**Determination of the biaxial strain in the (001) plane at which GaIn3Te4 (I422) attains a target density**

The question addressed was at which biaxial strain in the (001) plane the density of GaIn3Te4 (I422) attains 5.823 g/cm³, within 0.010 g/cm³. It was answered by MACE-MPA-0 calculations performed with MACE. No runs can be carried out except at 0, +1, +2 and +3 %.

Initially, 0 % was used, and 5.899 g/cm³ was obtained.

A value that is too high has been obtained up to this point. Since stretching a crystal usually lowers its density, the setting +2 % is selected next, and the result is 5.736 g/cm³.

The last two results, joined by a straight line, place the target at about +0.9 %. At +1 %, the nearest setting available, 5.817 g/cm³ was obtained.

This lies within the tolerance, and the search is ended.